### Identifying a crystal with a specified minimum direct gap among crystals that contain gallium

Among 13 crystals that contain gallium, one with a minimum direct gap of 2.13 eV within 0.10 eV is sought. Each candidate is calculated separately using RPBE in SIESTA. The calculations used crystal structures relaxed with PBEsol. The following table gives the known mean atomic mass of every candidate.

<table>
<tr><th>candidate</th><th>mean atomic mass (u)</th></tr>
<tr><td>NbGaO4 (Cmmm)</td><td>38</td></tr>
<tr><td>Al5GaP6 (P3m1)</td><td>33</td></tr>
<tr><td>InGaZnO4 (R3m)</td><td>45</td></tr>
<tr><td>Al5GaAs6 (P3m1)</td><td>55</td></tr>
<tr><td>GaCuO2 (P6_3/mmc)</td><td>41</td></tr>
<tr><td>Sc2Ga3In3O12 (R3)</td><td>42</td></tr>
<tr><td>Al5GaN6 (P3m1)</td><td>24</td></tr>
<tr><td>MgScGaO4 (R3m)</td><td>29</td></tr>
<tr><td>Ga5SbP4 (I-4)</td><td>59</td></tr>
<tr><td>AlGaO3 (R3c)</td><td>29</td></tr>
<tr><td>AlGaO3 (R32)</td><td>29</td></tr>
<tr><td>ScGa2B3N6 (Cm)</td><td>25</td></tr>
<tr><td>ScGaIn2O6 (R3)</td><td>44</td></tr>
</table>

Among crystals that contain gallium, a higher mean atomic mass has mostly gone together with a smaller minimum direct gap in earlier results, and the choice was made accordingly.

The search begins with Al5GaN6, which gives 3.69 eV. The value exceeds the target. Next is GaCuO2, whose mean atomic mass is higher, at 41 u. The result is 1.78 eV. A straight line through the last two results puts the target at a mean atomic mass of about 38 u. Of the candidates left, NbGaO4 comes nearest, with 38 u, and it gives 1.56 eV. The rule of thumb fails for NbGaO4, whose result is further from the target. So the mean atomic mass is not the only relevant quantity. Because the result is too low, Al5GaP6 is calculated next, as its mean atomic mass of 33 u is lower. It gives 2.11 eV. Since the result agrees with 2.13 eV, this crystal is the one that was looked for.